Question: which share of Pt replaced by Ag brings the lattice parameter a of Pt4SiGe3 (Pm) to 5.8172 Å, within 0.0060 Å? Method: r2SCAN in VASP. Runs are available only at 0, 6.25, 12.5 and 25 %.

Starting at 25 % gives a value of 5.8609 Å.

The first run sat at the edge of the available settings. It came out too high. Settings on only one side are left to try. The run with 12.5 % gives 5.8198 Å. This is within the tolerance of the target. The search ends.